At which strain along [010] under uniaxial stress does the volume per atom of Cs2SiP2 (Ibam) come to 31.81 Å³, within a tolerance of 0.01 Å³? To answer this, a series of PBEsol calculations was run in Quantum ESPRESSO 7.5. Calculations are available only at -1.5, -1, -0.5 and 0 %, so the answer can be given only in terms of these settings.

At 0 %, the initial run produces 31.90 Å³.

The value obtained so far is too high, and since stretching a crystal usually gives it more volume, the next run was placed at -0.5 %, which gave 31.81 Å³.

This falls within the tolerance around the target of 31.81 Å³, so the search closes after two runs.